This section records a search among 12 crystals that contain titanium for one with a formation energy of -1.81 eV/atom, within 0.06 eV/atom. Each candidate was calculated in turn with PET-OMat-S in UPET 0.3.1. Values of the mean nearest-neighbour distance from earlier calculations are available for all candidates. They are listed here.

| candidate | structure | mean nearest-neighbour distance (Å) |
|---|---|---|
| HfTi5N6 | P2/m | 2.12 |
| HfTiS4 | P-4m2 | 2.46 |
| TiNbAl3Ni3 | R3m | 2.50 |
| TiCoSi | Pnma | 2.39 |
| Ti2VSi | P4/mmm | 2.69 |
| TiGaNi | P-62m | 2.51 |
| Ti3Al2Mo3 | R32 | 2.58 |
| TiMn2Co4Sb | P4/mmm | 2.55 |
| TiAl4Mo | P2/m | 2.67 |
| Zr2Hf2TiN5 | R-3m | 2.24 |
| TiNi2Ag | Heusler | 2.60 |
| Ti3Co2NiSi3 | Amm2 | 2.42 |

Among crystals that contain titanium, earlier results show that those with a larger mean nearest-neighbour distance mostly have a higher formation energy. I used this to guide the choice.

My first calculation was for TiNi2Ag. The result is -0.13 eV/atom. Since the result is too high, the next candidate has a smaller mean nearest-neighbour distance. I chose HfTi5N6 (2.12 Å), which gives -1.78 eV/atom. This crystal is the one I was looking for.